## Finding a crystal with a target density of states near the Fermi level among crystals of space group R3m that contain nitrogen

Goal: find, among 11 crystals of space group R3m that contain nitrogen, one with a density of states near the Fermi level of 0.435 states/eV per atom (±0.010 states/eV per atom). Each candidate is calculated in turn with PW91 in SIESTA 5.4.2.

Earlier calculations give the volume per atom of each candidate:

| candidate | volume per atom (Å³) |
|---|---|
| TiVCN | 9.4 |
| GaInAsN | 20.2 |
| Ti4VCN4 | 9.5 |
| B2AsN | 10.0 |
| In5Sb4N | 32.7 |
| TiWCN | 10.3 |
| Ti4MoCN4 | 9.8 |
| TiNbCN | 10.6 |
| B2SbN | 12.5 |
| Ti4AlCN4 | 9.6 |
| TiTaCN | 10.6 |

The choice uses a trend from earlier results for crystals of space group R3m that contain nitrogen: where the volume per atom is larger, the density of states near the Fermi level is mostly lower.

Starting with Ti4AlCN4: 0.323 states/eV per atom.

Too low. A smaller volume per atom should help, so the next candidate is TiVCN, with a volume per atom of 9.4 Å³. It gives 0.433 states/eV per atom.

This crystal fits, so the search stops.